The question is at which number of layers the ionisation energy of BN (Fmm2) reaches 5.98 eV, within 0.01 eV. This is answered by calculations with r2SCAN+rVV10 in VASP 6.6.1. The crystal structures had been relaxed beforehand with rev-vdW-DF2, a different method from the one used here. Calculations can be carried out at 1, 2, 3 and 4 layers only.

The first run, at 3 layers, gives 5.94 eV. As the result is too low and the direction is not yet clear from one point, 4 layers was tried as well. This gives 5.92 eV. As the last step moved away from the target, a run at 2 layers on the opposite side was made. It yields 5.98 eV. The target of 5.98 eV is thus met within tolerance, and the search stops here.